I want to find, among 9 crystals of space group Fm-3m, one with a density of 4.54 g/cm³, within 0.40 g/cm³. I compute the candidates one after another with RPBE in VASP 6.6.1. The candidates and their known mean atomic masses:

| candidate | mean atomic mass (u) |
|---|---|
| AlW3 | 145 |
| Sr2CuWSe6 | 90 |
| BaSrHf2O6 | 68 |
| NiCu6Pt | 79 |
| Sr2CuWO6 | 52 |
| TaW3 | 183 |
| SrCaTi2O6 | 32 |
| Cu6PtAs | 81 |
| Sr2CuWS6 | 61 |

For crystals of space group Fm-3m, earlier results show the mean atomic mass and the density mostly rising together: a higher mean atomic mass, a higher density. I choose the candidates with this in mind.

I begin with AlW3 and obtain a density of 15.17 g/cm³. Too high. The next candidate has a lower mean atomic mass: Sr2CuWO6 (52 u). The result is 6.50 g/cm³. Since the result exceeds the target, I choose SrCaTi2O6, with a lower mean atomic mass of 32 u. It yields 4.30 g/cm³. That matches the target of 4.54 g/cm³ within the tolerance, and I stop after three runs.